**Required biaxial strain in the (110) plane for a given mean nearest-neighbour distance of RuSn2 (I4/mcm)**

For RuSn2 (I4/mcm) I looked for the biaxial strain in the (110) plane that gives a mean nearest-neighbour distance of 2.762 Å, accepting a deviation of up to 0.002 Å. The calculations were done with PBEsol in VASP. Only the following settings can be run: -2, -1, 0, +1 and +2 %.

Starting point: +2 %, with a result of 2.785 Å.

Status: the value is too high. From physics, stretching a crystal usually moves its atoms apart. I therefore ran +1 % next, which returned 2.780 Å.

A straight line through the last two runs reaches the target at about -2.6 %. The nearest available setting is -2 %, which gives 2.750 Å.

The straight line through the last two results meets the target at about -0.8 %. At -1 %, the closest setting, the result is 2.763 Å.

That meets the target within tolerance. I ended the search after four runs.